We search 8 crystals that contain sulfur for one with a minimum direct gap of 1.52 eV, within 0.04 eV. Each candidate is calculated separately with HSE06 in VASP. The structures were relaxed beforehand with PBE.

Known values of the mean atomic mass for the candidates:

```
candidate  structure  mean atomic mass (u)
HfPbSO2       P4/mmm                 89.95
Zn5TeS4        I-4m2                 58.27
Mg2TeS         P-4m2                 52.07
Na3SI            R3m                 45.59
La4S3N2         Pnnm                 75.54
PtS         P4_2/mmc                113.57
Hf3SnS8        P-4m2                 75.89
MgCdTeS          R3m                 74.09
```

Among crystals that contain sulfur, mean atomic mass and minimum direct gap mostly move in opposite directions: a higher mean atomic mass tends to mean a smaller minimum direct gap. This guides our choice. First candidate: Hf3SnS8, with 0.22 eV. Below target. Na3SI has a lower mean atomic mass, 45.59 u, and gives 3.47 eV. A line through the last two points suggests a mean atomic mass of roughly 63.77 u. Among those left, Zn5TeS4 is closest at 58.27 u and gives 2.11 eV. Since the result is too high, the next candidate has a higher mean atomic mass: MgCdTeS, at 74.09 u, giving 1.53 eV. That is the crystal we were after. The search ends.